At which biaxial strain in the (100) plane does Al2NiPt (Pmn2_1) reach a volume per atom of 13.88 Å³, within 0.02 Å³? I worked this out with SevenNet-0 calculations in SevenNet. Keep in mind that the calculations can only be done at -3, -2, -1 and 0 %.

The first run, at 0 %, gave 14.00 Å³. With the current value too high, and given that stretching a crystal usually gives it more volume, the sensible next step was -2 %. It produced 13.76 Å³. A straight line through the last two runs reaches the target at about -1.0 %. The nearest setting available is -1 %, which gave 13.88 Å³. This lands close enough to the target of 13.88 Å³, and the search ended after three runs.